# Adjusting strain along [110] under uniaxial stress in SrSe (rock salt) until the mean nearest-neighbour distance matches the target

Using MACE-MPA-0 in MACE, I vary the strain along [110] under uniaxial stress until the mean nearest-neighbour distance of SrSe (rock salt) is 3.141 Å to within 0.001 Å. I can only run the calculations at -2.4, -1.6, -0.8 and 0 %.

The first run, at 0 %, gives 3.150 Å. Result is too high. From physics, stretching a crystal usually moves its atoms apart. Next I ran -0.8 %, and it gave 3.142 Å. Good enough: the result is within tolerance, and I made two runs in total.